Which biaxial strain in the (100) plane puts the strain normal to the plane of AlGa3In2Sb6 (Pmm2) at 0.726 %, within 0.100 %? Calculations with PET-MAD-S 1.6 in UPET settle it. Runs are only available at -2.4, -1.2, +1.2 and +2.4 %.

First run at +2.4 %, result -1.448 %. So far the result is too low. Because a crystal that is stretched in a plane usually gets thinner across it, the setting moves to +1.2 %, which gives -0.771 %. A straight line through the last two runs reaches the target at about -1.5 %. The nearest available setting is -1.2 %, which gives 0.752 %. That is close enough, so the search stops after three runs.